### Finding the share of Ni replaced by Ru that gives Ni4SiGe (Pmn2_1) a chosen mean nearest-neighbour distance

We want to know at which share of Ni replaced by Ru the mean nearest-neighbour distance of Ni4SiGe (Pmn2_1) reaches 2.434 Å, within 0.005 Å. We answer this with MACE-MPA-0 calculations in MACE. Runs are available at 0, 25, 62.5, 75 and 100 % and at no other settings.

At 75 %, the starting point, the calculation yields 2.444 Å. Since the result is above the target and one run gives no direction, we add a run at 100 %, which yields 2.485 Å. That moved away from the target. We therefore try 25 %, on the opposite side, and get 2.351 Å.

Since the results at 25 % and 75 % bracket the target, we try 62.5 %, which lies between the two, and get 2.431 Å. This is within the tolerance, so the search is complete. By interpolation between the runs, exactly 2.434 Å would fall at roughly 65.4 %.